At which biaxial strain in the (0001) plane does the in-plane stress of CrFe3Co2O8 (R-3m) come to 2.20 GPa, within 0.50 GPa? Calculations with rigid-ion Morse, carried out in LAMMPS 22 Jul 2025, are used to answer this. The settings for which runs can be made are limited to -1.5, -0.75, +0.75 and +1.5 %. Values between or beyond these cannot be calculated.

The first run, at +1.5 %, gives 4.68 GPa.

The current value is too high. It is known that more stretching needs more tensile stress, so the search continues with +0.75 %, which yields 2.40 GPa.

This is within the tolerance, and the search ends here.